Our task is to find a crystal. It should have a volume per atom of 26.34 Å³, within 0.70 Å³. The candidates are 15 crystals of space group P2/m, and we calculate them one by one with PBE in VASP.

We already know the mean atomic mass of each candidate. They are shown in the table below.

| candidate | mean atomic mass (u) |
|---|---|
| TiMoSe4 | 76.62 |
| HfSiO4 | 45.10 |
| In3As | 104.85 |
| PdPt3Se8 | 110.29 |
| TiAl5 | 30.46 |
| Na4AgS3 | 37.00 |
| GaBiSe4 | 99.10 |
| PbAs2 | 119.01 |
| Be2CdO3 | 29.74 |
| KTmI4 | 119.27 |
| SrTi2O4 | 35.34 |
| SiSn4 | 100.58 |
| In3SbAs2 | 102.68 |
| Si2Te3 | 87.79 |
| In8H | 102.17 |

For crystals of space group P2/m, a higher mean atomic mass mostly goes with a larger volume per atom. Earlier results show this. It helps us pick the next candidate.

Our first choice is KTmI4. For it we obtain 47.52 Å³. The target is lower than this. We move to a crystal with a lower mean atomic mass. That is SrTi2O4, at 35.34 u. The result is 13.35 Å³. By a straight line through the last two points, the target lies near 67.25 u in mean atomic mass. TiMoSe4 (76.62 u) is nearest and gives 23.10 Å³. A straight line through the last two results puts the target at a mean atomic mass of about 90.34 u. Of the remaining candidates, Si2Te3 comes nearest (87.79 u), and it gives 26.34 Å³. This crystal fits. The search is over.